Sifting through crystals that contain nickel for a given mean nearest-neighbour distance

Among 12 crystals that contain nickel, the aim is one with a mean nearest-neighbour distance of 2.7086 Å, give or take 0.0090 Å. The mean nearest-neighbour distance is calculated with PET-OMat-S in UPET for one candidate after another. For every candidate, the mean atomic mass is known in advance, as follows.

| candidate | mean atomic mass (u) |
|---|---|
| NiAg (I4_1/amd) | 83 |
| TiAl2Ni (P4/mmm) | 40 |
| NiPd2Pt2 (Cm) | 132 |
| In2NiCu4Ag (Pm) | 81 |
| Ni3Cu (Pmmm) | 60 |
| Cs4MnNi3F12 (R-3m) | 50 |
| MnFe2CoNi8 (P4/mmm) | 58 |
| AlNiCu2 (P2/m) | 53 |
| GaNiCu (P3m1) | 64 |
| Al3CoNiRh (P4mm) | 50 |
| Ni3SiSn3 (Cm) | 80 |
| Ni3Pt (C2/m) | 93 |

Among crystals that contain nickel, a higher mean atomic mass has mostly gone together with a larger mean nearest-neighbour distance in earlier results, and that pattern guides the search.

1. Starting with Cs4MnNi3F12, the calculation gives 2.2624 Å.
2. To bring the value up, a crystal with a higher mean atomic mass is chosen: NiPd2Pt2, at 132 u. It gives 2.7125 Å.

That matches the target of 2.7086 Å, so this crystal is the one sought.